### Tuning of Zn2GeSnO6 (C2/m) toward a target mean nearest-neighbour distance by means of the strain along [001] under uniaxial stress

The question addressed here is which strain along [001] under uniaxial stress yields a mean nearest-neighbour distance of 1.9094 Å for Zn2GeSnO6 (C2/m), within 0.0004 Å. It is answered by PET-MAD-S 1.6 calculations in UPET 0.3.1. Only the settings -2, -1, 0, +1 and +2 % could be sampled in the runs.

At +2 %, a value of 1.9116 Å is obtained. It is known that stretching a crystal usually moves its atoms apart. With the value so far too high, +1 % was therefore calculated next, giving 1.9104 Å. A straight line through the last two results reaches the target at about +0.2 %. The nearest available setting, 0 %, gives 1.9094 Å. The result therefore agrees with the target of 1.9094 Å within the tolerance, so no further runs were made. In total, three runs were required.